# Dependence of the density of Zn2SiSnO6 (R3) on biaxial strain in the (0001) plane

At what biaxial strain in the (0001) plane does the density of Zn2SiSnO6 (R3) reach 6.020 g/cm³ within 0.020 g/cm³? Runs with MACE-MPA-0 in MACE 0.3.16 settle this. Calculations are available only at -2.4, -1.2, 0, +1.2 and +2.4 %, so the answer must be chosen from these settings.

At 0 %, the starting point, the result is 5.831 g/cm³. Because stretching a crystal usually lowers its density, a value that is too low calls for a move to −2.4 %. That setting gives 6.029 g/cm³. The target of 6.020 g/cm³ is thereby reached within the tolerance, after two runs in total.